For CuI (zinc blende), we need the thickness of a film with (110) faces at which its ionisation energy comes to 4.661 eV within 0.007 eV. We find it with PBEsol runs in VASP 6.6.1. Runs can only be done at 6.3, 10.5, 14.7 and 18.9 Å.

At 6.3 Å, the first result is 4.881 eV. Starting from an extreme setting left just one direction open once the first value proved too high. Next in line is 10.5 Å, which yields 4.685 eV. That moved toward the target without reaching it. Further on, 18.9 Å gives 4.664 eV. That is close enough to the target of 4.661 eV, and the search stops here.